My aim was to find a crystal among 10 films that contain antimony with an ionisation energy of 4.820 eV, allowing a deviation of 0.040 eV. Each candidate was calculated separately with PBEsol in Quantum ESPRESSO 7.5.

From earlier calculations, I already knew the mean nearest-neighbour distance of each candidate. These values are listed here:

<table>
<tr><th>candidate</th><th>crystal structure</th><th>film</th><th>mean nearest-neighbour distance (Å)</th></tr>
<tr><td>In2SbAs(010)</td><td>Cm</td><td>20.1 Å</td><td>2.68</td></tr>
<tr><td>IrSbTe(100)</td><td>Pca2_1</td><td>6.4 Å</td><td>2.58</td></tr>
<tr><td>SrSb2O6(10-11)</td><td>P-31m</td><td>14.0 Å</td><td>2.04</td></tr>
<tr><td>KHgSb(11-20)</td><td>P6_3/mmc</td><td>9.6 Å</td><td>2.94</td></tr>
<tr><td>Sb4Te3Se3(110)</td><td>P-1</td><td>14.0 Å</td><td>2.76</td></tr>
<tr><td>GaInSbAs(11-20)</td><td>P3m1</td><td>8.6 Å</td><td>2.53</td></tr>
<tr><td>B3Sb2As(100)</td><td>Imm2</td><td>7.2 Å</td><td>2.10</td></tr>
<tr><td>Ba2LaSbO6(010)</td><td>C2/m</td><td>12.1 Å</td><td>2.16</td></tr>
<tr><td>GaIn4SbAs4(11-20)</td><td>R3m</td><td>4.3 Å</td><td>2.56</td></tr>
<tr><td>CaZrNi2Sb2(11-20)</td><td>R3m</td><td>4.3 Å</td><td>2.48</td></tr>
</table>

For films that contain antimony, earlier results suggest that the ionisation energy is mostly lower when the mean nearest-neighbour distance is larger. I used this rule to pick candidates.

My first calculation was for SrSb2O6(10-11), with a result of 6.847 eV. Since the result was above the target, I moved to a larger mean nearest-neighbour distance and tried In2SbAs(010) (2.68 Å), which gave 4.650 eV. A linear estimate from the last two results pointed to a mean nearest-neighbour distance of about 2.63 Å. I picked IrSbTe(100), with 2.58 Å, as the closest remaining crystal and obtained 4.881 eV. In the end, the search gave no crystal in the range I needed. My results and the search rule placed the wanted mean nearest-neighbour distance between 2.58 Å and 2.68 Å, and none of the candidates still open to me has a value there. The nearest result I obtained belongs to IrSbTe(100), with 4.881 eV.